Consider Li3Bi (P6_3/mmc). Calculations with PBE in VASP are used to find the strain along [0001] under uniaxial stress at which its mean nearest-neighbour distance equals 2.7542 Å, to within 0.0020 Å. Runs are available only at -2.4, -1.6, -0.8 and 0 %, and no intermediate settings may be used.

A first calculation at 0 % yields 2.7637 Å. So far the value is too high. Since stretching a crystal usually moves its atoms apart, the next setting should lie on the side that corrects this, and we therefore try -0.8 %, which gives 2.7530 Å. This falls within the tolerance, and with it the search ends after two runs in all.